Searching over the share of Zn replaced by Cd for a wanted lattice parameter a in Zn4TeSe2S (P-42m)

The aim is to find the share of Zn replaced by Cd at which Zn4TeSe2S (P-42m) has a lattice parameter a of 5.8373 Å, to within 0.0200 Å. The runs use r2SCAN in VASP. The choice is limited to 0, 25, 50, 75 and 100 %. Settings in between can't be run.

The first run, at 75 %, gives 6.0549 Å. That is too high. One run alone does not tell which way to go, so the next is at 50 %. It gives 5.9556 Å.

Drawing a straight line through the last two results gives roughly 20 %. The nearest setting we can use is 25 %, and it gives 5.8275 Å. This meets the target, and we stop.